**Matching a wanted mean nearest-neighbour distance within a set of crystals of space group Cm**

This brief records a search among 14 crystals of space group Cm for a mean nearest-neighbour distance of 1.825 Å (tolerance 0.040 Å). Each candidate is calculated in turn with UPET 0.3.1 at the PET-OMat-S+D3(BJ) level. Known values of mean atomic mass for the candidates are listed in the following table.

| candidate | mean atomic mass (u) |
|---|---|
| Mg4TeSe3 | 58 |
| W2SeS3 | 90 |
| Bi4TeSe5 | 136 |
| AlInSe2 | 75 |
| AlBN2 | 16 |
| Al2In3SbP4 | 64 |
| YSc2In3N6 | 51 |
| GeSnSb4Se8 | 94 |
| Cd4Te3S | 108 |
| WMoTe4 | 132 |
| Ti2NbVO8 | 31 |
| Si2AsP | 41 |
| AlGa2P3 | 43 |
| MgCdBr2Cl2 | 61 |

In earlier results for crystals of space group Cm, the mean atomic mass and the mean nearest-neighbour distance mostly rise together, so that a higher mean atomic mass tends to accompany a larger mean nearest-neighbour distance. This informs the choice of candidate.

Cd4Te3S is calculated first. Its mean nearest-neighbour distance is 2.686 Å.

Being too high, the last result points to a lower mean atomic mass. AlBN2, with 16 u, is calculated next and gives 1.660 Å.

Drawing a straight line through the last two points gives a mean atomic mass of approximately 31 u. Among the candidates not yet calculated, Ti2NbVO8 (31 u) is nearest, and it gives 1.885 Å.

Result: no crystal found. Judging by the results so far and the rule that guided the search, the mean atomic mass of the sought crystal is expected to lie between 16 u and 31 u. No untried candidate lies in this interval. The closest result was 1.885 Å, for Ti2NbVO8.